Target: a volume per atom of 23.2 Å³ for AlAs (zinc blende), within 0.1 Å³. Setting to vary: biaxial strain in the (111) plane. Each value is calculated with PBE in ABINIT. The setting is limited to a fixed set. It can take -1, 0, +1 and +2 %, and nothing in between.

Starting at 0 % gives 23.5 Å³.

So far the value is too high. Physics helps here: stretching a crystal usually gives it more volume. The next run therefore uses −1 % and gives 23.2 Å³.

So −1 % is the answer. It gives 23.2 Å³, which meets the target of 23.2 Å³.